Which of the crystals of space group Cm that contain sulfur reaches the wanted density?

The goal is a density of 5.5 g/cm³, within 0.1 g/cm³, among 13 crystals of space group Cm that contain sulfur. We calculate candidates one by one with rev-vdW-DF2 in VASP. We start from the mean atomic mass, already known for all candidates:

| candidate | mean atomic mass (u) |
|---|---|
| ZrHf2Te3Se2S | 113.4 |
| Al3PSeS2 | 36.4 |
| W2Sn2Se3S5 | 83.5 |
| In6TeSe2S3 | 89.2 |
| Ga8Te2Se3S3 | 71.6 |
| TiPtSe2S2 | 77.5 |
| VWMoS6 | 58.1 |
| Bi5SbS9 | 97.0 |
| HfPtSe2S2 | 99.3 |
| NbW3TeSe4S3 | 98.7 |
| ZrHf2TiSe6S2 | 86.2 |
| PtSnSe2S2 | 89.3 |
| W2Se3S | 106.1 |

For crystals of space group Cm that contain sulfur, earlier results link a higher mean atomic mass to a higher density in most cases, and we pick candidates accordingly.

The first candidate is W2Se3S, and its density comes out as 8.8 g/cm³. We need a lower result, so we take VWMoS6, with a lower mean atomic mass of 58.1 u. The calculation gives 5.5 g/cm³. So this crystal is the one we look for, found after two runs.